Search for the number of layers that brings the electron affinity of BN (Fmm2) to 1.63 eV, within 0.03 eV, using HSE06@PBE calculations in GPAW. The crystal structures used here come from relaxations done with rev-vdW-DF2. Calculations are limited to the settings 1, 2, 3 and 5 layers.

The first calculation, at 1 layer, comes out at 0.98 eV. A value below the target at the end of the range leaves only one direction open. The run with 3 layers comes next and gives 1.42 eV. Not there yet, though the trend is right. The run at 5 layers gives 1.61 eV. That meets the target of 1.63 eV within tolerance. No further runs needed.